Which of these 13 crystals that contain tungsten has a mean nearest-neighbour distance of 2.78 Å, within 0.03 Å? The mean nearest-neighbour distance is calculated with r2SCAN in VASP, one candidate at a time.

The mean atomic mass of each candidate is already known and listed below.

```
candidate     structure  mean atomic mass (u)
Ta2WMo2            Fmmm                147.53
NbW2Si3Ge3         I4mm                 84.75
V3WO8              Cmmm                 38.72
TaWO4            Pmn2_1                 71.46
W2MoSi3C3          I4mm                 64.88
TaW3              Fm-3m                183.12
WSO2               Cmmm                 61.97
MgW2        cubic Laves                130.66
NbW2C3         P6_3/mmc                 82.77
HfW2Mo3C6          P3m1                 75.51
WSb2               Pnnm                142.45
TaW                R-3m                182.39
WMoSbAsP2            Cm                 89.74
```

For crystals that contain tungsten, earlier results point to a simple pattern: the mean atomic mass and the mean nearest-neighbour distance tend to rise together. A higher mean atomic mass mostly means a larger mean nearest-neighbour distance, and the choice follows from that.

Starting with NbW2C3, the calculation gives 2.10 Å. The value falls short, so the search turns to TaW, whose mean atomic mass is higher at 182.39 u. Its result is 2.83 Å. That is above the target. Next comes WSb2, with a lower mean atomic mass of 142.45 u, and it gives 2.77 Å. That is close enough to 2.78 Å, which makes this the crystal the search was after.